## Finding a target maximum zone-centre phonon frequency without LO shift among crystals that contain cobalt

I want to find which of 12 crystals that contain cobalt has a maximum zone-centre phonon frequency without LO shift of 191.32 cm⁻¹, within 7.00 cm⁻¹. I calculate the maximum zone-centre phonon frequency without LO shift for one candidate at a time with LDA in VASP 6.6.1. I collected the mean nearest-neighbour distance of the candidates from earlier calculations:

```
candidate   structure  mean nearest-neighbour distance (Å)
Al2CoCu        P4/mmm                                 2.46
AlCo        CsCl type                                 2.42
Co2RuSi       Heusler                                 2.44
MnCo2Ge       Heusler                                 2.43
CoNiSn2        P4/mmm                                 2.67
CrCo2Ge       Heusler                                 2.43
MnCoAgSn        F-43m                                 2.66
Al2CoPt       Heusler                                 2.54
TiCoNi2Si2     Pmc2_1                                 2.27
CoAg          WC type                                 2.64
Co2NiGe2         P3m1                                 2.31
CoNiSiGe         P4mm                                 2.33
```

I go by a trend among crystals that contain cobalt: a larger mean nearest-neighbour distance usually comes with a lower maximum zone-centre phonon frequency without LO shift. For Co2RuSi, the first candidate, the result is 268.28 cm⁻¹. Too high. I moved to CoAg, whose mean nearest-neighbour distance is larger (2.64 Å), and got 244.73 cm⁻¹. Above target. Next candidate: CoNiSn2, mean nearest-neighbour distance 2.67 Å, which is larger. It gives 193.64 cm⁻¹. Close enough to 191.32 cm⁻¹. This is the one.